A target formation energy among crystals that contain silicon

This search goes through 15 crystals that contain silicon one at a time, calculating the formation energy with SevenNet-l3i5 in SevenNet, until one reaches -2.70 eV/atom within 0.10 eV/atom.

The table lists the known mean atomic mass of every candidate.

```
candidate            mean atomic mass (u)
ZrSi3O8 (Fmm2)                       25.3
SnSiO4 (P-42_1m)                     35.1
NiPd3Si8 (Cmmm)                      50.2
Hf2SiSnO8 (Pmm2)                     52.6
TiCo2NiSi2 (Pmn2_1)                  46.8
Ti3Co2Si3 (Cmcm)                     43.2
Cd2SiSnP4 (I-4)                      61.9
Hf6Co3NiSi6 (Cm)                     92.2
HfVNiPt5Si8 (Pm)                     93.0
Zn4SiSnO8 (F-43m)                    38.3
PdRu4Si (P-6m2)                      89.8
SiSn6O8 (P6_3mc)                     57.9
SiO2 (P3_221)                        20.0
SnSiO4 (R-3m)                        35.1
Co2IrSi6 (P-3m1)                     53.2
```

Earlier results for crystals that contain silicon suggest that the formation energy is mostly higher where the mean atomic mass is higher, and the search uses this as a guide.

1. The search starts with Cd2SiSnP4, giving -0.18 eV/atom.
2. The result is above the target, so we moved to SiO2, whose mean atomic mass is lower at 20.0 u. It gives -2.79 eV/atom.

This is the crystal sought, so the search ends here.